# Searching crystals that contain nitrogen for a target cohesive energy

Among 10 crystals that contain nitrogen, we seek one whose cohesive energy is 2.60 eV/atom, within 0.02 eV/atom. Calculations with Hartree-Fock in VASP 6.6.1 check the candidates one at a time. The atom positions and cell shapes come from an earlier relaxation with HSE06+D3.

For each candidate, the table shows its known mean atomic mass.

| candidate | mean atomic mass (u) |
|---|---|
| AuCN (P6mm) | 74.33 |
| CuCN (P6mm) | 29.85 |
| CuCN (R3m) | 29.85 |
| AgCN (P6mm) | 44.63 |
| H4CSN2 (P-42_1m) | 9.51 |
| PNF2 (Cmc2_1) | 20.74 |
| AsPN2F4 (Cm) | 26.24 |
| H4CN2O (P-42_1m) | 7.51 |
| AuCN (R3m) | 74.33 |
| AgCN (R3m) | 44.63 |

Earlier results for crystals that contain nitrogen show a pattern. Those with a higher mean atomic mass mostly have a higher cohesive energy. This guides the choice of the next candidate.

AgCN (P6mm) comes first. It gives 2.65 eV/atom.

Too high. CuCN (P6mm) has a lower mean atomic mass, namely 29.85 u, so it comes next. It gives 2.92 eV/atom.

The result for CuCN (P6mm) moved away from the target, against the rule of thumb. So the mean atomic mass is not all that counts. The search goes on. To bring the value down, we need a lower mean atomic mass. H4CSN2 has 9.51 u and gives 2.47 eV/atom.

A linear estimate puts the ideal mean atomic mass at about 15.39 u. Among those left, PNF2 is nearest with 20.74 u. It gives 2.61 eV/atom.

This is the crystal the search was looking for.